Target: a transverse speed of sound of 1.86 km/s, within 0.05 km/s. Candidates: 9 crystals of space group P2_1/m that contain germanium. Method: MACE-MPA-0 in MACE 0.3.16, one candidate at a time. Below is the volume per atom for each candidate. These values come from earlier calculations.

| candidate | volume per atom (Å³) |
|---|---|
| Na5InGe2 | 28.35 |
| Pd2SiGe | 15.54 |
| GeSn2N4 | 15.52 |
| Ni2SiGe | 12.89 |
| NiPtSiGe | 14.56 |
| Pt2SiGe | 15.95 |
| SiGeSn2 | 28.07 |
| Ti2Ni2SiGe | 13.69 |
| Ge2SnN4 | 14.08 |

The choice follows a trend seen in earlier results for crystals of space group P2_1/m that contain germanium. When the volume per atom is larger, the transverse speed of sound is mostly lower. Candidate 1 is Ni2SiGe, with a result of 3.06 km/s. Too high. We pick a candidate with a larger volume per atom, SiGeSn2 (28.07 Å³). The result is 1.94 km/s. This is too high. So a crystal with a larger volume per atom is next: Na5InGe2, with 28.35 Å³. It gives 1.89 km/s. This is the crystal the search looked for.